Search for the pressure that gives SnTeS (P3m1) a target density

At which pressure does SnTeS (P3m1) have a density of 6.61 g/cm³? A deviation of up to 0.03 g/cm³ is accepted. The search uses PBE+D3(BJ) calculations run in Quantum ESPRESSO. Only the settings 0, 2, 4 and 6 GPa are available for runs.

At 0 GPa, the first run gives 5.91 g/cm³. The last result was too low. It follows from physics that pressure raises the density. The search accordingly proceeds to 2 GPa. The run gives 6.20 g/cm³. The last two results define a straight line. It meets the target near 4.8 GPa. The next run is at 4 GPa, the nearest available setting, and gives 6.42 g/cm³. Drawing a straight line through the last two runs puts the target at about 5.7 GPa. The run is made at 6 GPa, as close as possible. It gives 6.60 g/cm³. This lies within the tolerance. The search ends after four runs.